Biaxial strain in the (111) plane and the strain normal to the plane of C (diamond)

Calculations with PET-MAD-S 1.6 in UPET 0.3.1 are used to locate the biaxial strain in the (111) plane at which the strain normal to the plane of C (diamond) equals -0.150 % to within 0.030 %. Runs are available only at -2.4, -1.2, +1.2 and +2.4 %.

The first run, at -2.4 %, gives 0.243 %. The result so far is too high. Since a crystal that is stretched in a plane usually gets thinner across it, the next run uses -1.2 %, which gives 0.124 %.

A straight line through the last two runs reaches the target at about +1.6 %. The nearest available setting, +1.2 %, gives -0.146 %. The search is complete after three runs, since this value is within the tolerance.